At which biaxial strain in the (0001) plane does the density of Co5CuPt2 (P3m1) reach 12.362 g/cm³, within 0.010 g/cm³? Calculations with PET-OMat-S in UPET are used to find out. The available settings are limited to 0, +0.5, +1 and +1.5 %.

The first run, at 0 %, gives 12.437 g/cm³.

So far the result is too high, and stretching a crystal usually lowers its density. That points to +0.5 %, and the run there gives 12.357 g/cm³.

Close enough to 12.362 g/cm³, so no further runs are needed.

For exactly 12.362 g/cm³, interpolating between the runs gives a setting of about +0.469 %.